The runs below search for the pressure that gives ZrCo2Si2 (I4/mmm) a volume per atom of 12.3 Å³, allowing 0.1 Å³ either way. They were done with PBEsol in VASP. The data set contains runs for 0, 5, 10, 15 and 20 GPa, and for no other settings.

A first run is made at 0 GPa. It gives 13.2 Å³. So far the value is too high. It is known that pressure lowers the volume per atom. This points to 10 GPa as the next setting, and the run there gives 12.6 Å³. Following a straight line through the two most recent runs, the target would be met at roughly 15.0 GPa. At 15 GPa, the nearest setting, the result is 12.3 Å³. This is within the tolerance, and the search ends after three runs.